## Searching crystals of space group P4/mmm that contain nitrogen for a given Young's modulus

Using PET-OMat-S in UPET 0.3.1, we go through 14 crystals of space group P4/mmm that contain nitrogen one at a time, looking for a Young's modulus of 353.53 GPa within 10.00 GPa.

For reference, these are the formation energies of the candidates from earlier calculations.

```
candidate  formation energy (eV/atom)
ScInCo6N2                      -0.192
Ca6AsPN2                       -1.078
ZrCrN2                         -1.063
GaInCo6N2                      -0.126
Na2CaIN                        -0.652
VCrN2                          -0.735
BaNa2BrN                       -0.700
LuAlN2                         -1.282
GaCo2NiN                       -0.159
YGaN2                          -0.697
ScTiN2                         -1.856
GaInSbN                         0.656
Sr6SbPN2                       -0.872
TiNb2N3                        -1.186
```

For crystals of space group P4/mmm that contain nitrogen, earlier results suggest a simple rule: a higher formation energy mostly means a lower Young's modulus. We follow it here. First up is YGaN2, with a Young's modulus of 256.77 GPa. Too low, so we move to a lower formation energy and try TiNb2N3 (-1.186 eV/atom), which gives 272.56 GPa. Below the target, so we choose ScTiN2, whose formation energy of -1.856 eV/atom is lower, and obtain 389.59 GPa. That is too high, so next we take a crystal with a higher formation energy: LuAlN2, whose formation energy is -1.282 eV/atom. It gives 366.02 GPa. Let's close this search. Our rule and the runs so far tell us the right crystal should sit between -1.282 eV/atom and -1.186 eV/atom in formation energy. There is no remaining candidate in that interval. Of everything we computed, LuAlN2 came closest, with 366.02 GPa.